Target: a formation energy of -0.87 eV/atom, within 0.10 eV/atom, among 10 crystals that contain chromium. Each candidate is calculated in turn using LDA in SIESTA 5.4.2. Earlier calculations supply the mean nearest-neighbour distance for the candidates, tabulated here.

<table>
<tr><th>candidate</th><th>structure</th><th>mean nearest-neighbour distance (Å)</th></tr>
<tr><td>NbCrO4</td><td>Cmmm</td><td>1.9404</td></tr>
<tr><td>NbCrTe4</td><td>P2/m</td><td>2.6926</td></tr>
<tr><td>Cr2CuAgO4</td><td>C2/m</td><td>1.9243</td></tr>
<tr><td>NbCrS4</td><td>Cmmm</td><td>2.2981</td></tr>
<tr><td>CrGeTe2</td><td>Pnnm</td><td>2.8269</td></tr>
<tr><td>NbCrSe4</td><td>Cmmm</td><td>2.4556</td></tr>
<tr><td>TiCrAlC</td><td>P-3m1</td><td>2.1603</td></tr>
<tr><td>Sr2CrO4</td><td>I4/mmm</td><td>2.0529</td></tr>
<tr><td>CrW2MoO12</td><td>P4</td><td>1.7751</td></tr>
<tr><td>VCr3Si4</td><td>R3</td><td>2.2929</td></tr>
</table>

Earlier results suggest that, within crystals that contain chromium, the formation energy is mostly higher where the mean nearest-neighbour distance is larger. This informs the next choice.

First comes CrGeTe2. Its formation energy is 0.14 eV/atom. Too high, so the search moves to a smaller mean nearest-neighbour distance and takes NbCrTe4, with 2.6926 Å. The result is -0.22 eV/atom. A straight line through the last two results puts the target at a mean nearest-neighbour distance of about 2.4501 Å. Of those left, NbCrSe4 comes nearest (2.4556 Å) and gives -0.47 eV/atom. By a linear estimate, the target corresponds to a mean nearest-neighbour distance of about 2.0764 Å. Of the remaining candidates, Sr2CrO4 is closest at 2.0529 Å. Its result is -3.03 eV/atom. The straight line through the two latest results meets the target at a mean nearest-neighbour distance near 2.3927 Å. The next candidate, NbCrS4 (2.2981 Å), returns -0.94 eV/atom. The result is close enough to the target, and the search among crystals stops here.